### Setting the volume per atom of ZrO2 (P4_2/nmc) by pressure

At which pressure does the volume per atom of ZrO2 (P4_2/nmc) reach 11.39 Å³, within 0.03 Å³? Calculations with PBE in the unnamed plane-wave code answer this question. At present, runs can be set up at -2, -1, 0, 0.9, 2.1, 4.5, 9, 15 and 30 GPa only.

A first run at 0 GPa results in 11.54 Å³. Because pressure lowers the volume per atom, a value that is too high calls for a move toward 0.9 GPa. The run there gives 11.48 Å³. From a linear estimate through the last two runs, the target lies at about 2.25 GPa. The closest setting, 2.1 GPa, gives 11.40 Å³. That is close enough to 11.39 Å³, so the search stops after three runs.